## The thickness of a film with (11-20) faces that gives HfTiN2 (P-6m2) a chosen mean nearest-neighbour distance

The task is to find a thickness of a film with (11-20) faces for HfTiN2 (P-6m2). At that thickness of a film with (11-20) faces, the mean nearest-neighbour distance should be 2.082 Å, within 0.004 Å. Calculations with PBEsol in Quantum ESPRESSO answer this. The settings at which a calculation may be performed are restricted to 4.5, 6.1, 7.6 and 9.1 Å.

The first result is 2.064 Å. It comes from the run at 7.6 Å. The result falls short of the target. A second run is needed to find the direction. At 9.1 Å the value is 2.079 Å. This is within the tolerance. The search ends here.